Setting the density of La2SO2 (P-3m1) by varying the biaxial strain in the (10-10) plane

The aim is the biaxial strain in the (10-10) plane at which La2SO2 (P-3m1) has a density of 5.922 g/cm³, to within 0.010 g/cm³. Calculations use PBEsol in VASP. The choice is limited to -1.2, 0, +1.2 and +2.4 %, since calculations are possible at these settings and at no others.

First, +1.2 %: the run gives 5.838 g/cm³. It is known that stretching a crystal usually lowers its density. Because the current value is too low, the next run used −1.2 % and obtained 5.995 g/cm³. By a straight line through the last two runs, the target lies at about −0.1 %. Taking the nearest setting, 0 %, the result is 5.916 g/cm³. This is within the tolerance. The search is complete after three runs.